This section looks for a density of 4.428 g/cm³, within 0.200 g/cm³, among 8 crystals that contain silicon. We compute the density of each candidate separately, with PBE in the unnamed code.

For all candidates, the mean atomic mass is known in advance. It is given below.

| candidate | structure | mean atomic mass (u) |
|---|---|---|
| Co2Si | P-62m | 49 |
| W3Si | Fm-3m | 145 |
| SiGe3 | I4/mmm | 61 |
| ZnSi3N | Pmmm | 33 |
| SiGe4 | I4/mmm | 64 |
| VSi | zinc blende | 40 |
| VCuSi3 | cubic perovskite | 40 |
| Al3Pd2Si | P6/mmm | 54 |

Earlier work on crystals that contain silicon shows a trend. A higher mean atomic mass mostly comes with a higher density. The next candidate is chosen with this in mind.

For Al3Pd2Si, the first candidate, the density is 3.150 g/cm³.

The value falls short of the target. A higher mean atomic mass is called for. SiGe4 has 64 u and gives 5.526 g/cm³.

A linear estimate from the last two results points to a mean atomic mass near 59 u. The closest remaining candidate is SiGe3 (61 u). Its result is 5.518 g/cm³.

The search aimed at 4.428 g/cm³. From the results and the guiding rule, the mean atomic mass of the wanted crystal should fall between 54 u and 61 u. No untried candidate lies there. The value for SiGe3, 5.518 g/cm³, came closest. The search therefore ended without a result.